Search for the biaxial strain in the (10-10) plane that gives Ru (hcp) the wanted Fermi velocity

The aim is to find the biaxial strain in the (10-10) plane at which Ru (hcp) has a Fermi velocity of 6.811 ×10⁵ m/s (within 0.009 ×10⁵ m/s), using RPBE calculations carried out with GPAW 26.7.0. For every crystal, the structure entering these calculations had first been relaxed with PBE. At -2.4, -1.6, -0.8 and 0 %, and at no other setting, runs could be performed.

The search begins at -0.8 %, where the result is 6.747 ×10⁵ m/s. One value that is too low does not indicate how the setting should change, so -1.6 % is tried next and gives 6.809 ×10⁵ m/s. The result meets the target of 6.811 ×10⁵ m/s within the tolerance, which ends the search.